# Screening crystals that contain silicon by volume per atom

Using PET-OMat-S in UPET, we search 13 crystals that contain silicon for one with a volume per atom of 15.004 Å³, allowing a deviation of 0.700 Å³. Candidates are calculated one at a time. The table below lists the mean atomic mass of each candidate, which is already known.

```
candidate      structure  mean atomic mass (u)
CoNiSiGe          P2_1/m                  54.6
NiIr2Si6           P-3m1                  68.0
Mg4SiSn3As8         P3m1                  67.6
Ta2NbSi6            C222                  69.3
La4MnFeCo2Si4      I-42m                  74.7
LaPd2Si3          P6/mmm                  72.7
Zn2SiGeN4           P2_1                  35.9
SiSnPb                Cm                 118.0
HfMoSi2C4           P3m1                  47.3
VCoSi4              R-3m                  37.0
CoPtIr2Si4            Pm                  93.8
Ni2SiO4           spinel                  29.9
TaVSi4              C222                  57.4
```

We can narrow the search with a trend seen in earlier results for crystals that contain silicon: those with a higher mean atomic mass mostly also have a larger volume per atom.

For Zn2SiGeN4, the first candidate, the calculated volume per atom is 11.139 Å³. The value falls short of the target, so we go to a higher mean atomic mass. For HfMoSi2C4 (mean atomic mass 47.3 u), the result is 12.474 Å³. From a linear estimate, a mean atomic mass of about 68.9 u should hit the target. Of the remaining crystals, Ta2NbSi6 is closest at 69.3 u, and its result is 14.727 Å³. This result meets the tolerance, so this crystal is the one we wanted.